### Determination of the thickness of a film with (11-20) faces at which Al2CS (R3m) attains a prescribed minimum direct gap

The aim is to find the thickness of a film with (11-20) faces that brings the minimum direct gap of Al2CS (R3m) to 0.869 eV, within 0.030 eV. This is done by a sequence of calculations with PBE+D2 in Quantum ESPRESSO. The crystal structures had been relaxed beforehand with PBE. The settings open to calculation are restricted to 3.5, 6.9, 10.4 and 13.8 Å.

The starting point is 6.9 Å, for which 1.164 eV is found.

This value is too high. Since a single run does not show in which direction to proceed, a second run is made at 10.4 Å. It gives 0.963 eV.

The change was in the right sense but insufficient. A run further on, at 13.8 Å, follows and yields 0.880 eV.

The deviation from the target of 0.869 eV is within the tolerance, so the search stops here, after three runs in all.